This search concerns MgZnAl3GaO8 (R3m). We want the biaxial strain in the (0001) plane at which its in-plane stress is 6.5 GPa, within 0.6 GPa. All runs use PBEsol in VASP 6.6.1. You can run the calculation at -1.6, -0.8, +0.8 and +1.6 %, but at no other setting.

At +0.8 %, the first run gives 3.1 GPa.

With +1.6 % we get 6.1 GPa. We chose this setting because the last value was too low and more stretching needs more tensile stress.

We are close enough to 6.5 GPa now, so we stop. In total we made two runs.